At which biaxial strain in the (001) plane does the band gap of CeO2 (fluorite) reach 2.23 eV, within 0.01 eV? We answer this with r2SCAN calculations in GPAW 26.7.0. Runs can be carried out at -1.5, -0.75, 0, +0.75 and +1.5 % but not in between or beyond these settings.

The first run, at -0.75 %, gives 2.21 eV.

The value is below the target. One run alone cannot tell us the direction, so we try +0.75 % next and obtain 2.12 eV.

The result went in the wrong direction. A run at -1.5 %, on the other side, gives 2.23 eV.

That is within the tolerance, so the search stops here.